### Finding a wanted minimum optical phonon frequency among crystals of space group Cm

Among 14 crystals of space group Cm, one with a minimum optical phonon frequency of 208.1 cm⁻¹ is sought. The tolerance is 7.0 cm⁻¹. Candidates are calculated one after the other with PET-MAD-S 1.6 in UPET 0.3.1.

Known values of the mean atomic mass for the candidates are these.

| candidate | mean atomic mass (u) |
|---|---|
| Cd5PbTeSe5 | 107.64 |
| Si4GeC5 | 24.50 |
| HfTi5CN5 | 41.66 |
| CuAgSnSe3 | 87.84 |
| Ga2In4Sb3As3 | 99.06 |
| Zr5HfC3N3 | 59.39 |
| TiTa2Nb3N6 | 64.38 |
| AlCdAgTe3 | 105.01 |
| Al5Ga3As4N4 | 43.74 |
| BaMgCl2F2 | 45.09 |
| B8PN7 | 13.47 |
| TaNb3Sb2As2 | 106.63 |
| Mg2ZnSeS2 | 42.85 |
| Ge3TeSeS | 76.09 |

The candidates are crystals of space group Cm. For such crystals of space group Cm, earlier results link a higher mean atomic mass with a lower minimum optical phonon frequency in most cases. The choice relies on this link.

First candidate: Al5Ga3As4N4. The calculation gives 55.3 cm⁻¹. The value falls short. A lower mean atomic mass should help. B8PN7 has 13.47 u and gives 304.9 cm⁻¹. The last two results define a straight line. It reaches the target at a mean atomic mass of roughly 25.21 u. Si4GeC5, at 24.50 u, is the nearest remaining crystal. It yields 212.4 cm⁻¹. The target is met by Si4GeC5, with 212.4 cm⁻¹. In all, three runs were made.